This section searches 13 crystals that contain gallium for a band gap of 0.704 eV within 0.060 eV. Each candidate is calculated in turn with LDA in SIESTA. Before these calculations, the crystal structures are relaxed with PBEsol.

Each candidate comes with a known mean atomic mass, collected in the table below.

| candidate | structure | mean atomic mass (u) |
|---|---|---|
| Y2Al4GaInN8 | C2/m | 36 |
| AlGaW4C2 | P-6m2 | 107 |
| GaB2SbN2 | P3m1 | 40 |
| Sc3GaN4 | P-6m2 | 33 |
| Ga2In2AsP3 | Pmm2 | 67 |
| AlGaIn4N6 | P3m1 | 53 |
| Sc2GaN3 | Immm | 34 |
| Al3Ga2In3N8 | Cm | 42 |
| GaHg2BC2 | P-6m2 | 84 |
| Al2Ga2SbN3 | Pm | 45 |
| GaAgTe2 | I4/mcm | 108 |
| Al3Ga2Sb2As3 | R3m | 69 |
| Ga2CdS4 | I-4 | 54 |

For crystals that contain gallium, earlier results link a higher mean atomic mass to a mostly smaller band gap, and the search relies on this link. Our first calculation, for GaB2SbN2, gives a band gap of 0.000 eV. Since the result is too low, the next candidate has a lower mean atomic mass. We choose Sc3GaN4 (33 u) and obtain 1.215 eV. A straight line through the last two results puts the target at a mean atomic mass of about 36 u. Of the remaining candidates, Y2Al4GaInN8 comes closest, with 36 u, and gives 0.719 eV. The value lies within the tolerance, so this is the crystal in question and no further candidates need checking.